This search looked for the biaxial strain in the (0001) plane that brought the mean nearest-neighbour distance of ZrTaCN (P3m1) to 2.2393 Å, within 0.0008 Å, using PBE calculations in CP2K. Only -1.5, -1, -0.5 and 0 % were available as settings for the runs.

The first run, at -1 %, gave 2.2287 Å.
The value so far was too low. Since stretching a crystal usually moves its atoms apart, the next run used -0.5 %, which gave 2.2341 Å.
From the last two runs, a linear estimate placed the target near -0.02 %. The closest setting that could be used was 0 %, where the value was 2.2396 Å.
This met the target within the tolerance. In all, three runs were made.